This section describes how I searched for the share of Ga replaced by Cd at which the density of states near the Fermi level of Ga2SbP (R3m) equals 0.150 states/eV per atom within 0.006 states/eV per atom, with calculations at the LAK level in VASP. The crystal structures had been relaxed with r2SCAN before these calculations. Only 0, 7.14, 12.5 and 25 % can be used as settings.

A first run at 7.14 % results in 0.126 states/eV per atom.

The first result lies below the target. To find out which way to go, I made a second run at 12.5 % and obtained 0.139 states/eV per atom.

The last step went in the right direction but not far enough, so I continued to 25 %. It gives 0.167 states/eV per atom.

No available setting meets the tolerance. The target of 0.150 states/eV per atom lies between the results for 12.5 % and 25 %, which are neighbouring settings, but neither is close enough. The closer of the two is 12.5 %, with 0.139 states/eV per atom. A straight line between the two results reaches the target at about 17.4 %.